## Finding the pressure at which NiPt2IrSi4 (Pm) reaches a target density

This search varies the pressure for NiPt2IrSi4 (Pm) until its density comes within 0.04 g/cm³ of 11.07 g/cm³. Each run uses PBE in VASP. Runs are possible only at 0, 4, 8 and 16 GPa.

The first run, at 16 GPa, gives 11.68 g/cm³.

The current result is too high. It is known that pressure raises the density. This points to 4 GPa, which gives 11.09 g/cm³.

The value falls within the tolerance. No further run is needed.